Calculations with MACE-MPA-0 in MACE are used to search 14 crystals of space group Pmm2 for one whose minimum optical phonon frequency comes to 59.55 cm⁻¹, allowing a deviation of 4.00 cm⁻¹, with one candidate calculated at a time.

Previous calculations supply the bulk modulus of all candidates considered here, which are listed in the following table.

<table>
<tr><th>candidate</th><th>bulk modulus (GPa)</th></tr>
<tr><td>TaNbC2</td><td>315.9</td></tr>
<tr><td>HfFeCoNi</td><td>149.9</td></tr>
<tr><td>Fe2CoNi4Pt</td><td>207.4</td></tr>
<tr><td>Mn2FeCo</td><td>205.6</td></tr>
<tr><td>Ge4SnPb3</td><td>32.5</td></tr>
<tr><td>Zn5Pt3</td><td>133.0</td></tr>
<tr><td>TiWC2</td><td>339.2</td></tr>
<tr><td>GaInAsP</td><td>63.9</td></tr>
<tr><td>CoNi2Cu</td><td>183.2</td></tr>
<tr><td>TaPt2Mo</td><td>254.3</td></tr>
<tr><td>HfTi2Pb3O9</td><td>70.2</td></tr>
<tr><td>TaBe2SbAs4</td><td>79.0</td></tr>
<tr><td>ZnFeCo2Ni4</td><td>181.1</td></tr>
<tr><td>LiInSi2O6</td><td>134.0</td></tr>
</table>

Among crystals of space group Pmm2, a higher bulk modulus has mostly gone together with a higher minimum optical phonon frequency in earlier results, which provides a guide for the search.

The first candidate is HfTi2Pb3O9, and its minimum optical phonon frequency is calculated to be 32.50 cm⁻¹. This falls short of the target, and the search therefore turns to a crystal with a higher bulk modulus, namely Zn5Pt3 (133.0 GPa). Its result is 59.92 cm⁻¹. This crystal is therefore the one that was sought, and the search ends here.